We looked for a crystal among 14 crystals that contain lead whose minimum direct gap is 3.35 eV, within 0.10 eV, calculating one candidate at a time using r2SCAN in the unnamed code. The crystal structures were relaxed beforehand with PBE, a different method from the one used for the values here.

Below are the candidates with their mean atomic mass, a property known in advance.

```
candidate      structure  mean atomic mass (u)
Pb6Te2SeS3          C2/m                 139.5
Pb3Se2S             Immm                 135.3
SnPb6Se7          I4/mmm                 136.8
Hg5PbS6               Pm                 116.9
Pb4SeS3             R-3m                 125.5
HfTiPb2O6           P4mm                  73.7
SrPbBi4O8           Amm2                  89.9
TiSnPb2O6           P4mm                  67.7
ZrTiPb2O6           P4mm                  64.9
Pb2BrClF2           P4mm                  94.6
SrY4PbO8            Amm2                  55.6
NaLaTi4Pb2O12      P-42m                  48.0
Ba4ZrHfPb2O12     P4/mmm                  71.3
SrAg4PbO4             C2                  79.0
```

Earlier data on crystals that contain lead point the way here. Those with a higher mean atomic mass mostly show a smaller minimum direct gap. A first calculation for SnPb6Se7 yields a minimum direct gap of 0.39 eV. That is too low, so a crystal with a lower mean atomic mass comes next: SrY4PbO8, with a mean atomic mass of 55.6 u. It gives 3.65 eV. A linear estimate from the last two results points to a mean atomic mass near 63.1 u. The closest remaining candidate is ZrTiPb2O6, at 64.9 u, which yields 3.34 eV. This crystal meets the target of 3.35 eV and is the one we wanted. The search took three runs.